The question here is at which pressure the volume per atom of NiSb2O6 (P-31m) reaches 11.20 Å³, within 0.02 Å³. We answer it with PBEsol calculations in the unnamed plane-wave code. The available settings are 0, 1.5, 3, 4.5 and 6 GPa, and no others can be run.

We start at 4.5 GPa and get 10.97 Å³. We know that pressure lowers the volume per atom. With the current value too low, that points toward 1.5 GPa, which comes out at 11.19 Å³. This falls inside the tolerance, so the search is finished.